**Maximum zone-centre phonon frequency without LO shift across crystals of three elements: progress toward a match**

Using PET-MAD-S 1.6 in UPET, we searched among 10 crystals of three elements for one whose maximum zone-centre phonon frequency without LO shift is 205 cm⁻¹, allowing a deviation of 20 cm⁻¹, and calculated the candidates one by one. For each candidate we already had the mean atomic mass, as shown in the following table.

```
candidate  structure  mean atomic mass (u)
Sc3CdC         Pm-3m                 51.86
Sr2HfSe4      I4/mmm                 95.66
Zn5Cd2Te7        R3m                103.21
Co2IN          P-4m2                 64.69
TaNbN2         P-3m1                 75.47
Pd2PbAs2      P4/nmm                113.98
Ti2VGe6         C222                 64.72
Ga3AsN2       Cmc2_1                 52.02
Ti4Si3Ge        P2/m                 43.54
Cd6TeS5           C2                 80.20
```

For crystals of three elements, previous results indicate that the maximum zone-centre phonon frequency without LO shift tends to be lower where the mean atomic mass is higher, and the choice of the next candidate followed this trend.

1. We began with Ti4Si3Ge and obtained a maximum zone-centre phonon frequency without LO shift of 395 cm⁻¹.
2. Since the value lay above the target, the next candidate was Ti2VGe6, which has a higher mean atomic mass of 64.72 u, and its calculation returned 292 cm⁻¹.
3. The last two results, joined by a straight line, suggest a mean atomic mass of about 82.61 u. The nearest remaining candidate is Cd6TeS5 (80.20 u), for which we found 287 cm⁻¹.
4. The result was too high. We therefore chose a candidate with a higher mean atomic mass, Sr2HfSe4 with 95.66 u, and obtained 242 cm⁻¹.
5. A straight line through the last two results puts the target at a mean atomic mass of about 108.37 u. Of the remaining candidates, Zn5Cd2Te7 comes nearest with 103.21 u, and it gave 201 cm⁻¹.

This is the crystal that was sought, so the search ended here after five runs.